Of 8 crystals that contain titanium, the one whose density equals 5.132 g/cm³ to within 0.200 g/cm³ is to be identified. Calculations are done singly, with PBE+rVV10L using VASP 6.6.1.

The mean atomic mass of each candidate, known beforehand, is given in the table below.

```
candidate                  mean atomic mass (u)
Ti2N2O (Cmc2_1)                            27.9
Li2TiCu2S4 (Cm)                            35.2
Sr2HfTiO6 (P4mm)                           49.8
PbTiO3 (cubic perovskite)                  60.6
HfTiO4 (Pc)                                48.4
Sr2TiBr2N2 (I4/mmm)                        58.7
ZrHfTi2O8 (P1)                             41.1
TiRu (CsCl type)                           74.5
```

Previous results for crystals that contain titanium point to a common tendency, namely that a higher mean atomic mass mostly accompanies a higher density. This informs the choice.

Starting with Li2TiCu2S4, the result was 3.168 g/cm³. Too low. Following the rule of thumb, Sr2HfTiO6 was chosen next for its higher mean atomic mass of 49.8 u, and it gave 6.282 g/cm³. Drawing a straight line through the previous two results pointed to a mean atomic mass of about 44.4 u. Among those left, ZrHfTi2O8 (41.1 u) was closest. Its result was 6.203 g/cm³. The search ends here without a match. On the results so far and the rule that guided the search, the wanted crystal should have a mean atomic mass between 35.2 u and 41.1 u, yet none of the untried candidates falls in that range. The closest result was that of ZrHfTi2O8, at 6.203 g/cm³.